In this example we had 10 crystals of space group Pmm2 and wanted to find one with a shear modulus of 30.99 GPa, within 0.90 GPa. We calculated the shear modulus with EAM in LAMMPS 22 Jul 2025, one candidate at a time.

We began by looking up the volume per atom of each candidate, which earlier calculations had already provided. These values are collected here.

```
candidate     volume per atom (Å³)
Co2NiCuPt2                  12.068
Co4Ni3Cu5                   11.430
CoNi2Cu6Pt3                 11.711
Fe4Co3Ni                    11.320
Co4NiCu5Pt2                 11.665
CoCu3                       11.755
CoNiPd2                     13.152
TiAlAg6                     17.206
FeCoNi2PdPt3                12.790
Cu4AuPd3                    13.731
```

Our choice was guided by earlier results for crystals of space group Pmm2. In those, a larger volume per atom had mostly come with a lower shear modulus. As the first candidate we took Fe4Co3Ni. The result was 39.33 GPa. The result was above the target. We therefore picked FeCoNi2PdPt3, with a larger volume per atom of 12.790 Å³, and got 59.04 GPa. Against the rule of thumb, FeCoNi2PdPt3 took us further from the target. This showed that the volume per atom alone did not decide the result, and the search went on. We were above the target. Following the rule of thumb, we tried TiAlAg6, whose volume per atom of 17.206 Å³ is larger. The result was 30.51 GPa. This was the crystal we had been looking for, so the search stopped here.